The task is to find, among 11 crystals of space group P6_3mc, one with a band gap of 2.554 eV, give or take 0.090 eV. Each candidate is calculated in turn with HSE06@PBE in GPAW. Before these calculations, the structures had already been relaxed with PBEsol.

For every candidate, the mean atomic mass is already known:

| candidate | mean atomic mass (u) |
|---|---|
| LiBeSb | 45.9 |
| ZnSe | 72.2 |
| ZnTe | 96.5 |
| KSnP | 62.9 |
| ZnS | 48.7 |
| CdZnS2 | 60.5 |
| Mg2CdO3 | 34.8 |
| K6ZnS4 | 38.9 |
| SiSn | 73.4 |
| ZnO | 40.7 |
| Al2GaN3 | 27.6 |

Among crystals of space group P6_3mc, a higher mean atomic mass usually goes with a smaller band gap. The search uses this as a guide.

The search opens with SiSn. Its band gap is 0.957 eV. The result falls short. We turn to a crystal with a lower mean atomic mass: ZnO, at 40.7 u. Its result is 2.470 eV. This crystal matches 2.554 eV closely enough. The search is over.